# Finding the strain along [111] under uniaxial stress that gives PbTe (rock salt) the wanted density

Question: which strain along [111] under uniaxial stress brings the density of PbTe (rock salt) to 8.220 g/cm³, within 0.004 g/cm³? We use PBEsol calculations in VASP to find out. Only the settings 0, +1.2, +2.4 and +3.6 % can be used for the runs.

First we calculate at 0 %. This gives 8.312 g/cm³. With +2.4 % we get 8.252 g/cm³. We chose this setting because the last value was too high and stretching a crystal usually lowers its density. We draw a straight line through the last two results. It meets the target at about +3.7 %. We run at +3.6 %, the closest setting we have, and get 8.222 g/cm³. We are close enough to 8.220 g/cm³ now, so we stop. In total we made three runs.